What we set out to find was the pressure that brought the volume per atom of KH (rock salt) to 16.998 Å³ within 0.200 Å³, using PBEsol calculations in VASP. Only the settings 0, 1.5, 3 and 6 GPa are admissible for the calculations.

The first run, at 0 GPa, gave 22.001 Å³.

Since pressure lowers the volume per atom, and our value was too high, we went to 3 GPa next. It came out at 18.909 Å³.

From the last two runs, a linear estimate gave about 4.9 GPa. We could not run exactly there, so we took 6 GPa and got 17.122 Å³.

That landed within the tolerance, which ended the search.